# Band gap among crystals of 5 elements

The search looked for a band gap of 2.9 eV, within 0.2 eV, among 13 crystals of 5 elements. Each candidate was calculated in turn in VASP at the AM05 level. Before these calculations, all structures had been relaxed with PBE.

The candidates are listed below with their known mean atomic mass.

```
candidate,mean atomic mass (u)
ScAl2Ga2InN6 (Cm),36
CsRbPtBr3Cl3 (R3m),84
CsRbKScH6 (F-43m),31
CsRbP2H4O8 (Pm),26
Ba2NaCu2AgO4 (P-1),60
BaCaTiNbO6 (P4mm),41
Cs2LaYZn2Te6 (C2/m),116
BaCaNbFeO6 (F-43m),42
ZnCdGeSnO6 (R3),47
SrCaZrTiO6 (P4/n),36
MgZnSiGeO6 (R3),29
ZrHfSiGeO8 (I-4),42
Na12CuAgAu2O8 (Amm2),40
```

For crystals of 5 elements, earlier results indicated that the band gap was mostly smaller where the mean atomic mass was higher. This rule guided the search.

For the first candidate, Ba2NaCu2AgO4, the result was 1.5 eV.

Since the value fell short of the target, the next candidate was ScAl2Ga2InN6, with a lower mean atomic mass of 36 u. Its result was 1.9 eV.

The value lay below the target, so CsRbP2H4O8, with a lower mean atomic mass (26 u), followed. It gave 5.1 eV.

The straight line through the last two points reached the target at a mean atomic mass near 33 u. The next candidate was therefore CsRbKScH6, whose mean atomic mass is 31 u. It gave 2.8 eV.

This was the crystal sought, and the search ended after four runs.